The task is to identify which of 17 crystals that contain yttrium has a Debye temperature of 438.5 K, within 20.0 K. The Debye temperature is calculated for one candidate at a time with PBE in VASP 6.6.1.

The candidates and their volume per atom, as obtained in earlier calculations, are listed in the table below.

```
candidate             volume per atom (Å³)
Y2ScAlN4 (R3m)                      12.357
YAl2GaO6 (R3)                       10.338
Y2InN3 (P-3m1)                      14.141
LuYV2O8 (I-4)                       11.774
LiYTe2 (R3m)                        37.530
YNiSb (half-Heusler)                21.468
Y2InN3 (Immm)                       14.228
YScN2 (P4/nmm)                      13.247
La2LuYO6 (P3m1)                     14.883
YAl3N4 (Cmmm)                       10.135
YAs (rock salt)                     24.729
YSc2GaN4 (P4/mmm)                   12.135
YAl2InN4 (P3m1)                     13.826
LaY2ScO6 (R3)                       14.473
YSc2AlN4 (P2/m)                     11.734
YBiO4 (I4_1/amd)                    15.988
YSc2AlN4 (C2/m)                     11.712
```

Earlier results for crystals that contain yttrium show that those with a larger volume per atom mostly have a lower Debye temperature. This guides the choice of the next candidate.

1. The initial candidate is La2LuYO6, which gives 259.3 K.
2. The result lies below the target, so YAl3N4 is taken next because of its smaller volume per atom of 10.135 Å³. It gives 828.5 K.
3. From a straight line through the previous two results, the target should lie at a volume per atom of about 13.388 Å³. The nearest remaining crystal, YScN2 at 13.247 Å³, gives 702.1 K.
4. To lower the result, the next crystal has a larger volume per atom: LaY2ScO6, at 14.473 Å³. Its calculation gives 445.9 K.

This crystal matches the target of 438.5 K within the tolerance. The search ends after four runs.